To find which of 8 crystals that contain selenium has an effective hole mass within 0.020 mₑ of 0.422 mₑ, I calculated the candidates in turn with mBJ, using VASP 6.6.1. The structures themselves come from an earlier relaxation with PBE. Here is the band gap for each candidate, taken from earlier calculations:

| candidate | band gap (eV) |
|---|---|
| KNbSe3 (R3m) | 0.35 |
| NaCrSe2 (C2/m) | 1.74 |
| ZnCd2HgTe2Se2 (Pm) | 1.07 |
| MgSn4Te2Se3 (Cm) | 0.56 |
| Mg2Cd3Te4Se (R3m) | 1.61 |
| CsGaTeSe (Fmmm) | 2.00 |
| MgSn2Pb2Te2Se3 (Cm) | 0.78 |
| Zn2CdHgSe4 (P3m1) | 1.26 |

For crystals that contain selenium, previous results suggest that a larger band gap tends to mean a larger effective hole mass, and I picked candidates accordingly.

1. The first candidate was Mg2Cd3Te4Se. Its effective hole mass is 0.456 mₑ.
2. Too high. Next I took Zn2CdHgSe4, whose band gap is smaller (1.26 eV), and got 0.429 mₑ.

That makes this the crystal I was after, matching 0.422 mₑ closely enough.